I searched 12 crystals of space group Fm-3m that contain oxygen for an elastic constant C12 of 60.27 GPa, allowing 3.00 GPa. The calculations were made with PBE in CP2K 2026.2, one candidate after another. As a starting point, here are the formation energies of the candidates from earlier calculations.

| candidate | formation energy (eV/atom) |
|---|---|
| K2NbSbO6 | -1.89 |
| Ba2HfPbO6 | -2.55 |
| K2TaSbO6 | -2.01 |
| K2TaNbO6 | -2.62 |
| Ba2TiSnO6 | -2.58 |
| Sr2TiSnO6 | -2.60 |
| LiRePb2O6 | -1.56 |
| Ba2TiTaO6 | -3.07 |
| Ca6SnPbO2 | -1.57 |
| Sr6SnPbO2 | -1.46 |
| ScPb2SbO6 | -1.73 |
| K2NbBiO6 | -1.67 |

In earlier results for crystals of space group Fm-3m that contain oxygen, the formation energies and elastic constants C12 mostly move in opposite directions, a higher formation energy going with a lower elastic constant C12. I used this when choosing among the candidates. For Sr6SnPbO2, the first candidate, the result was 20.85 GPa. Since this falls short of the target, I turned to a crystal with a lower formation energy, namely Ba2HfPbO6 (-2.55 eV/atom), and obtained 67.27 GPa. This value is too high. A higher formation energy was called for, so I chose K2TaSbO6, at -2.01 eV/atom, which gave 59.60 GPa. This is the crystal sought. The search took three runs in total.